I tried to determine the biaxial strain in the (001) plane at which SiGe2Sn (Cm) reaches a density of 4.775 g/cm³, allowing a deviation of 0.010 g/cm³. All runs were done with r2SCAN in VASP 6.6.1. The settings available to me were -1, 0, +1 and +2 %, and no others.

The first calculation was at 0 %, and the result was 4.910 g/cm³.

Because stretching a crystal usually lowers its density, and my value was too high, I tried +1 % next and obtained 4.842 g/cm³.

I drew a straight line through my last two results, which crosses the target near +2.0 %. The nearest setting available was +2 %, giving 4.776 g/cm³.

That is close enough to the target of 4.775 g/cm³, and the search ended after three runs.